### Setting the strain normal to the plane of Pb2Bi2Se5 (P-3m1) through the biaxial strain in the (0001) plane

Calculations with rev-vdW-DF2 in VASP are used to find at which biaxial strain in the (0001) plane the strain normal to the plane of Pb2Bi2Se5 (P-3m1) comes to −2.36 %, within 0.20 %. Only the settings -2, -1, +1 and +2 % can be used.

The search begins at −2 %, which gives 2.20 %. The current result is too high. It is known that a crystal that is stretched in a plane usually gets thinner across it. This points to +1 %, which gives −1.13 %. A straight line through the last two runs reaches the target at about +2.1 %. The nearest available setting is +2 %. It gives −2.26 %. The result meets the target of −2.36 % within the tolerance. The search ends after three runs.

Runs, in the order they were made:

```
strain (%)	normal strain (%)
-2	2.20
1	-1.13
2	-2.26
```